Among 14 crystals that contain nickel, the one sought has a maximum zone-centre phonon frequency without LO shift of 346.6 cm⁻¹, allowing 8.0 cm⁻¹. Its maximum zone-centre phonon frequency without LO shift is obtained candidate by candidate with SevenNet-0 in SevenNet.

The table lists the candidates with their known mean atomic masses.

```
candidate    structure  mean atomic mass (u)
Ni2PtRu3          Cmmm                102.61
Fe2CoNiB2           Cm                 41.82
Ni7PtSi4          Pmm2                 59.86
LaNi2SiGe         I4mm                 71.40
Ni3Si5Bi          P3m1                 58.39
Ni2PdRuSi4          Pm                 54.65
MnAl4CoNi4        P4mm                 45.66
NiCu2Sn         P2_1/m                 76.12
CoNi2Ge6        I4/mmm                 68.01
CoNiCuRu         I-4m2                 70.56
NiAu2Pd3Sn2       Pmm2                126.16
Ni3PtSi3Ge          Pm                 66.01
NiPdSiGe            Pm                 66.46
NiPtRu2           P3m1                113.98
```

Within crystals that contain nickel, earlier results link a higher mean atomic mass to a lower maximum zone-centre phonon frequency without LO shift in most cases, which guides the choice of candidates.

The first candidate is CoNi2Ge6, with a maximum zone-centre phonon frequency without LO shift of 215.5 cm⁻¹. The value is below the target. A candidate with a lower mean atomic mass, Fe2CoNiB2 at 41.82 u, gives 636.4 cm⁻¹. From a linear estimate the target lies near a mean atomic mass of 59.85 u. Among the candidates left, Ni7PtSi4 at 59.86 u is closest. It returns 420.7 cm⁻¹. On a straight line through the previous two results, the target falls at a mean atomic mass of about 66.06 u. Next is Ni3PtSi3Ge (66.01 u), giving 358.5 cm⁻¹. Linear estimate: a mean atomic mass near 67.19 u. The closest remaining candidate is NiPdSiGe, at 66.46 u, with a result of 340.9 cm⁻¹. This is the crystal the search was looking for, found after five runs.